Calculations with PBE in the unnamed plane-wave code are used to identify which of 11 crystals of three elements has a bulk modulus of 185.39 GPa, to within 8.00 GPa. They are done one candidate at a time.

Values of the volume per atom from earlier calculations are available for all candidates and are listed below.

| candidate | volume per atom (Å³) |
|---|---|
| Zn2PbP2 (P-4m2) | 20.119 |
| Sc4Se3S (Pm-3m) | 19.850 |
| FeCoNi2 (P4/mmm) | 11.096 |
| TiWO4 (I-4m2) | 11.199 |
| W2SiC (P4/mmm) | 13.213 |
| HfPdBi (I4mm) | 22.285 |
| MgZn2Se3 (P3m1) | 24.655 |
| ZrGeN2 (R-3m) | 13.096 |
| Zn2AuPd (Heusler) | 15.252 |
| LiBiTe2 (R-3m) | 30.002 |
| TiNb3N4 (P-6m2) | 10.671 |

In earlier results for crystals of three elements, the volume per atom and the bulk modulus mostly move in opposite directions: a larger volume per atom goes with a lower bulk modulus. This is used to select the next candidate.

The search opens with W2SiC. Its bulk modulus is 244.40 GPa. The value is above the target, which points to a larger volume per atom. Accordingly, Sc4Se3S (volume per atom 19.850 Å³) is calculated and gives 85.97 GPa. According to a straight line through the last two points, the target lies at a volume per atom of about 15.685 Å³. The remaining candidate closest to this is Zn2AuPd (15.252 Å³), giving 130.15 GPa. The search is therefore concluded without a crystal that meets the target of 185.39 GPa. On the evidence collected and by the search rule, the volume per atom of the wanted crystal should lie between 13.213 Å³ and 15.252 Å³. No candidate that has not yet been computed lies in this range. Of the crystals examined, Zn2AuPd came closest, with 130.15 GPa.